We want the strain along [111] under uniaxial stress at which BP (zinc blende) has a density of 2.887 g/cm³, to within 0.007 g/cm³. The runs below use PBE in ABINIT. Only the settings -1.5, 0, +1.5 and +3 % can be used here, so any value in between has to be judged from these runs.

Run 1 is at 0 % and yields 2.945 g/cm³. The current value is too high, and stretching a crystal usually lowers its density. This points to +1.5 % as the next setting. The run gives 2.909 g/cm³.

A linear estimate from the last two runs puts the target near +2.4 %. We run at +3 %, the closest available setting, and get 2.873 g/cm³. Between the neighbouring settings +1.5 % and +3 % the result passes through the target of 2.887 g/cm³, but neither setting lands inside the tolerance. The best available is +3 %, giving 2.873 g/cm³. A straight-line estimate places the crossing near +2.4 %.